## Zr2Se3S3 (single layer): finding the biaxial strain in its plane that gives the wanted band gap

The task: find the biaxial strain in its plane at which Zr2Se3S3 (single layer) has a band gap of 0.72 eV, within 0.04 eV. We use PBE in Quantum ESPRESSO for each run. We did not relax the structures with the same method. That step was done with LDA. Only a fixed set of settings can be run: -2, -1, 0, +1 and +2 %.

At −2 %, the first run gives 0.00 eV. Since the first setting was at the end of the list and gave a value that is too low, the remaining settings all lie on one side. We take 0 %. The result is 0.38 eV. Draw a straight line through the last two results. It hits the target near +1.8 %. We run at +2 %, the closest setting we have, and get 0.72 eV. That is within the tolerance, so the search stops here.